# Target lattice parameter c of Co3NiSi4 (R3): determination of the required pressure

The pressure at which the lattice parameter c of Co3NiSi4 (R3) reaches 7.6314 Å within 0.0030 Å is sought. It is determined by PBEsol calculations with VASP. The settings available for runs are limited to 0, 1.5, 3 and 6 GPa.

At 0 GPa, a value of 7.6492 Å is obtained.

It is known that pressure usually shortens the lattice parameters. With the current value too high, 3 GPa was therefore chosen next, and 7.6175 Å was obtained.

The linear estimate based on the last two runs is 1.7 GPa. Taking the nearest available setting, 1.5 GPa, yields 7.6333 Å.

With this, 7.6314 Å is matched within the tolerance after three runs, and the search is closed.